Runs with r2SCAN+rVV10 in the unnamed plane-wave code are made on 9 crystals that contain sodium, one candidate at a time, to find one with a band gap of 1.6 eV to within 0.1 eV. The geometries used here come from an earlier relaxation with r2SCAN. The mean atomic mass of every candidate is already known and is listed below.

| candidate | mean atomic mass (u) |
|---|---|
| Na2CoSnO4 (C2/m) | 36.0 |
| NaCo4Sb12 (Im-3) | 101.2 |
| Na4CuPdF8 (P-1) | 29.6 |
| Na3CrF6 (P-31c) | 23.5 |
| NaFe4Sb12 (Im-3) | 100.4 |
| Na3CrI6 (P-31c) | 88.2 |
| Na3CrBr6 (P-31c) | 60.0 |
| Na3CrCl6 (P-31c) | 33.4 |
| NaMnPO4 (Pnma) | 24.7 |

As a guide: in earlier results for crystals that contain sodium, a higher mean atomic mass usually came with a smaller band gap. Starting with Na3CrF6: 3.8 eV. As the result is above the target, the next candidate should have a higher mean atomic mass. Na3CrI6, at 88.2 u, comes out at 1.6 eV. This crystal is the one sought, and the search ends.